# Which pressure gives the wanted band gap for NaN3 (R-3m)

The band gap of NaN3 (R-3m) should come to 3.913 eV, within 0.020 eV. The question is which pressure achieves this. Runs with PBEsol in CP2K 2026.2 are used to find out. Settings are fixed in advance. They are 0, 1.5, 3 and 6 GPa, and runs are possible at these only.

The first run is at 1.5 GPa. It gives 3.838 eV. The result lies below the target. A second setting is needed to see the trend. At 3 GPa, the value is 3.761 eV. The last two runs define a straight line. It meets the target near 0.0 GPa. The run is made at 0 GPa, the nearest setting, and gives 3.912 eV. This is within the tolerance. The search ends.